Suppose we need the electron affinity of InP (zinc blende) to be 4.23 eV, within 0.04 eV. Calculations with optB86b-vdW in VASP 6.6.1 tell us which thickness of a film with (110) faces achieves this. All structures were first relaxed with PBE and then used as they were. Calculations are available only at the following settings: 4.2, 8.4, 12.6 and 16.8 Å.

The search opens with a run at 12.6 Å, which gives 4.38 eV.

This is too high, and from one run alone we cannot tell which way to go. A second run at 16.8 Å gives 4.48 eV.

Going in the opposite direction, to 8.4 Å, gives 4.21 eV, since the last step had led away from the target.

This is close enough to 4.23 eV to end the search, which took three runs in total.